This section determines, by PBEsol calculations in Quantum ESPRESSO, the thickness of a hydrogen-capped film with (111) faces for which the minimum direct gap of C (diamond) is 2.743 eV, within 0.009 eV. Runs are restricted to the settings 6.2, 8.2, 10.3 and 12.3 Å.

Starting at 10.3 Å, the calculation gives 2.812 eV. The value lies above the target. To establish the direction, a second run is made at 12.3 Å, with the result 2.746 eV. As this is within the tolerance of the target value, no further runs were made. The search required two runs.